# Search over biaxial strain in the (0001) plane for a target band gap of InAgBr2 (P-3m1)

The task is to find the biaxial strain in the (0001) plane at which InAgBr2 (P-3m1) has a band gap of 1.36 eV, within 0.01 eV. The calculations use PBE in FLEUR. Runs are possible only at 0, +1.5, +3 and +4.5 %.

At +1.5 %, the first calculation gives 1.33 eV. The value is too low. A single run gives no direction, so the next try is at +4.5 %. The result is 1.26 eV. A straight line through the last two runs reaches the target near +0.2 %. The nearest available setting is 0 %, which gives 1.36 eV. This lies within the tolerance. The search ends after three runs.